The goal is the biaxial strain in the (001) plane at which Si3GeC6 (Cm) has an in-plane stress of 3.89 GPa, to within 0.80 GPa. Runs use PBE in Quantum ESPRESSO. Only the settings -2, -1, +1 and +2 % are available for runs.

A first run at -1 % yields -3.95 GPa. More stretching needs more tensile stress. With the value so far too low, the search continues at +1 %, which yields 3.74 GPa. This meets the target of 3.89 GPa within tolerance, and the search ends after two runs in total.